**Sn3SeS5 (P3m1) with the strain along [0001] under uniaxial stress varied to match a required volume per atom**

The exercise asked at which strain along [0001] under uniaxial stress the volume per atom of Sn3SeS5 (P3m1) reached 23.76 Å³, within 0.06 Å³. Calculations with SevenNet-l3i5+D3(BJ) in SevenNet 0.13.0 were used to answer it. The available settings were -3, -1.5, 0, +1.5 and +3 %, and no calculations were made between or beyond them.

A first run was made at 0 %. It gave 23.17 Å³.
Given a value that was too low, and given that stretching a crystal usually gives it more volume, the search moved to +3 %. The calculation returned 23.77 Å³.
The value was within the tolerance of the target, which ended the search.